At which biaxial strain in the (0001) plane does the mean nearest-neighbour distance of Al2InN3 (P-3m1) reach 2.115 Å, within 0.003 Å? We answered this with calculations using PBE in GPAW. Calculations are available only at -2, -1, 0, +1 and +2 %, so the answer is limited to these settings.

At +1 %, the starting point, the result is 2.127 Å. Given that stretching a crystal usually moves its atoms apart, a value that is too high points toward −1 %, and the run there gave 2.101 Å. From a straight line through the two latest points, the target should lie at about +0.1 %. The closest setting, 0 %, gives 2.114 Å. This is within the tolerance, which ends the search after three runs.